Which biaxial strain in the (001) plane gives Ba2TiSnO6 (P4/mmm) the wanted minimum direct gap

At which biaxial strain in the (001) plane does Ba2TiSnO6 (P4/mmm) reach a minimum direct gap of 3.374 eV, to within 0.005 eV? This is settled by r2SCAN calculations run in VASP. Relaxation of the structures was done separately, with PBEsol, ahead of these runs. Runs can be done at -2.25, -1.5, -0.75 and 0 % only.

First run at 0 %: 3.309 eV. With the starting run at the edge of the range and its value too low, all remaining candidates lie on one side. Result for -1.5 %: 3.377 eV. Close enough to 3.374 eV. Done after two runs.